This entry determines, by PBEsol calculations in SIESTA 5.4.2, the pressure at which ZnCdO2 (I4_1/amd) attains a mean nearest-neighbour distance of 2.0684 Å within 0.0020 Å. I can only run calculations at the following settings: 0, 2.5, 5 and 10 GPa.

The first run, at 2.5 GPa, gives 2.0938 Å. The value so far is too high. Since pressure usually brings the atoms closer together, I move to 5 GPa, which gives 2.0850 Å.

From the last two runs, a straight line points to about 9.7 GPa. At 10 GPa, the nearest available setting, the result is 2.0690 Å. This meets the target of 2.0684 Å within the tolerance, so no further run is needed.

The table below gathers every run from this entry, in the order I carried them out.

```
pressure (GPa)  mean nearest-neighbour distance (Å)
2.5                                          2.0938
5                                            2.0850
10                                           2.0690
```